The question here is which of 14 crystals of three elements has a volume per atom of 20.0 Å³, within 0.6 Å³. The volume per atom is calculated for one candidate at a time with PBE in VASP 6.6.1.

The mean atomic mass of every candidate is already known and is listed in the table below.

```
candidate	mean atomic mass (u)
InAg9Sb2 (P-6m2)	110.76
Y4CrGa12 (Im-3m)	73.19
CoCuRu2 (P-6m2)	81.15
Ta8Co3Ni (P422)	140.26
Ho2FeC4 (Ibam)	61.96
Ta2NbN3 (Cm)	82.80
HoTiFe11 (Imm2)	63.62
FePtAs (P-62m)	108.62
PbCO3 (R3m)	53.44
Ho6Ni2Sn (Immm)	136.19
Al2TeO6 (P-42_1m)	30.84
GeSn2Pb2 (R3m)	144.89
Ru4SiSn3 (R3)	98.56
LuNi3Si7 (R-3c)	49.79
```

In earlier results for crystals of three elements, crystals whose mean atomic mass is higher mostly have a volume per atom that is larger, which serves as a guide for the selection.

Beginning with HoTiFe11, the workflow obtains a volume per atom of 12.9 Å³. The result falls short of the target, so the search moves to Ru4SiSn3, whose mean atomic mass of 98.56 u is higher. It gives 16.6 Å³. Drawing a straight line through the two most recent results places the target near a mean atomic mass of 130.67 u. The nearest remaining crystal is Ho6Ni2Sn, at 136.19 u, which yields 25.0 Å³. A linear estimate based on the last two results points to a mean atomic mass of about 113.79 u, so InAg9Sb2, whose mean atomic mass of 110.76 u is nearest among those left, is calculated next. It gives 20.2 Å³. With this value the crystal meets the requirement, and no further candidates need to be calculated.